Choice of the strain along [0001] under uniaxial stress for a given density of states near the Fermi level of LaRu3Si2 (P6/mmm)

We search for the strain along [0001] under uniaxial stress that brings the density of states near the Fermi level of LaRu3Si2 (P6/mmm) to 0.920 states/eV per atom ± 0.005 states/eV per atom. All runs use PBEsol in Quantum ESPRESSO. Before these calculations, all structures had been relaxed with PBE. The choice of setting is limited to -3, -1.5, 0, +1.5 and +3 %.

First run: 0 %, giving 0.908 states/eV per atom.

The value is too low, and the direction is not yet known. A run at +1.5 % gives 0.921 states/eV per atom.

This is within the tolerance, so the search ends.